To see at which pressure SiO2 (P4_12_12) attains an elastic constant C13 of 4.33 GPa, within 2.00 GPa, we run a sequence of calculations with PBEsol in VASP 6.6.1. It is worth stating the constraint explicitly: the only settings available for runs are 0, 1.5, 3 and 6 GPa.

A first run at 0 GPa yields −7.09 GPa. The first run used a setting at one end of the available range, and its value came out too low. Only settings on one side remain, so the next run uses 3 GPa. It gives 4.12 GPa. This result is within the tolerance, so the search is finished.